The question is which of 12 films with (11-20) faces that contain silver has a surface energy of 0.77 J/m² to within 0.04 J/m². The surface energy is obtained candidate by candidate from PBE calculations in the unnamed code. We begin from the mean nearest-neighbour distances obtained in earlier calculations, shown for each candidate in the table that follows.

```
candidate          crystal structure    film  mean nearest-neighbour distance (Å)
AlAgTe2(11-20)                  R-3m   4.1 Å                               2.6374
Li4CuAgSb2(11-20)                R3m  11.5 Å                               2.6649
AlAg(11-20)                     R-3m   7.4 Å                               2.7547
CoAgO2(11-20)               P6_3/mmc   5.8 Å                               1.9154
Ag2O(11-20)                CdI2 type  12.8 Å                               2.2874
Cu3AgPt(11-20)                   R3m   4.1 Å                               2.5296
AgBiAsI(11-20)                   R3m   6.2 Å                               2.7571
In3Ag5(11-20)                  P-3m1   7.8 Å                               2.8902
CeZnAgAs2(11-20)                P3m1   6.5 Å                               2.6191
LaAgO2(11-20)               P6_3/mmc   7.7 Å                               2.1035
CrAgTe2(11-20)                   R3m   4.1 Å                               2.6654
GaAg2Sn(11-20)                 P-6m2   4.8 Å                               2.7534
```

Since earlier results for films with (11-20) faces that contain silver show that a larger mean nearest-neighbour distance mostly comes with a lower surface energy, we choose the next candidate with this in mind. The first candidate is CoAgO2(11-20), whose surface energy comes out at 1.24 J/m². Since the result is above the target, we turn to a crystal with a larger mean nearest-neighbour distance, namely Ag2O(11-20) (2.2874 Å). It gives 0.79 J/m². The search is thus finished after two runs, since this crystal is the one we set out to find.